## Finding a target maximum zone-centre phonon frequency without LO shift among crystals that contain arsenic

Our goal is a maximum zone-centre phonon frequency without LO shift of 361 cm⁻¹, within 5 cm⁻¹, and the candidates are 10 crystals that contain arsenic. Each is calculated separately with PBEsol using GPAW 26.7.0.

Earlier calculations give the volume per atom of each candidate, and these values are listed in the table below.

```
candidate	volume per atom (Å³)
GaAlAs2 (P-4m2)	22.99
Ga3In2SbAs4 (Cm)	26.05
AlInSbAs (P3m1)	28.48
AlGa3SbAs3 (P3m1)	24.48
Al2AsP (P3m1)	21.71
AlBAs2 (P-4m2)	18.04
Al2InAs2P (I-4m2)	23.64
Al2InSb2As (Imm2)	28.59
AlInAs2 (P-4m2)	25.33
LiZnAs (half-Heusler)	17.03
```

In earlier results for crystals that contain arsenic, a larger volume per atom has mostly been accompanied by a lower maximum zone-centre phonon frequency without LO shift. We use this trend to decide which of the candidates to examine. Taking Al2AsP first, we obtain 413 cm⁻¹. Because the last value is too high, the next candidate should have a larger volume per atom. Al2InAs2P, at 23.64 Å³, is chosen and yields 398 cm⁻¹. From the last two points, a straight line reaches the target at a volume per atom of about 28.40 Å³. We therefore calculate AlInSbAs, whose volume per atom of 28.48 Å³ is closest, and obtain 295 cm⁻¹. A straight line through the last two results puts the target at a volume per atom of about 25.38 Å³. Of the candidates left, AlInAs2 comes nearest, at 25.33 Å³, and it gives 347 cm⁻¹. A linear estimate from the last two results places the target at a volume per atom of roughly 24.48 Å³. Among those left, AlGa3SbAs3, with 24.48 Å³, is nearest, and its result is 364 cm⁻¹. With that, the search is over, since this crystal matches the target within the tolerance after five runs.